### Finding the biaxial strain in the (001) plane that gives In3As2P (Pmm2) a chosen in-plane stress

At which biaxial strain in the (001) plane does the in-plane stress of In3As2P (Pmm2) come to 0.7 GPa, within 0.1 GPa? Calculations with MACE-MPA-0 in MACE 0.3.16 answer this. Runs are available only at the following settings: -2, -1, +1 and +2 %.

At −2 %, the starting point, the result is −1.3 GPa.

Going to −1 % is the natural next step, because the value is too low and more stretching needs more tensile stress. The run at −1 % gives −0.6 GPa.

A straight line through the last two runs reaches the target at about +0.9 %. The nearest available setting is +1 %, which gives 0.6 GPa.

That is within the tolerance, so the search ends here.